The question addressed here is at which pressure the lattice parameter c of VBiSe4 (Cm) comes to 6.719 Å within 0.003 Å. Calculations with PBE+D3(BJ) in GPAW provide the answer. Calculations are available only at the settings 0, 0.5, 1 and 2 GPa.

The opening run is made at 0.5 GPa and gives 6.731 Å. Physical reasoning fixes the next step. The present value is too high, and pressure usually shortens the lattice parameters, so the search continues with 2 GPa, giving 6.693 Å.

By a linear estimate through the last two points, the target lies at about 0.97 GPa. The next run therefore uses 1 GPa and gives 6.718 Å. This is within the tolerance, and the search ends after three runs.